Searching crystals of three elements for a wanted effective electron mass

I looked for a crystal among 10 crystals of three elements whose effective electron mass is 3.177 mₑ, allowing 0.050 mₑ either way, using MS2 in VASP on one candidate at a time. I used structures relaxed with PBE as input for these calculations. From earlier calculations I already have the band gap for every candidate, listed below.

| candidate | structure | band gap (eV) |
|---|---|---|
| TaNbSe5 | Pmn2_1 | 0.81 |
| Al5As4P | R3m | 1.78 |
| ScAlO3 | I4/mcm | 3.15 |
| GdScO3 | Pnma | 4.01 |
| Mg4MnO5 | R-3m | 1.76 |
| Mg5HgO6 | P2/m | 1.52 |
| Si2GeN4 | Pm | 3.71 |
| Ga3InN4 | Pm | 0.81 |
| Y2InN3 | Immm | 1.50 |
| CaLiAs | P-62m | 1.63 |

I rely on a trend seen in earlier results for crystals of three elements: those with a larger band gap mostly have a larger effective electron mass.

1. The first candidate is Mg4MnO5, and its effective electron mass comes out as 1.454 mₑ.
2. The result is too low. Next is GdScO3, whose band gap is larger at 4.01 eV, and it gives 3.178 mₑ.

I stopped here, since this crystal fits the target of 3.177 mₑ.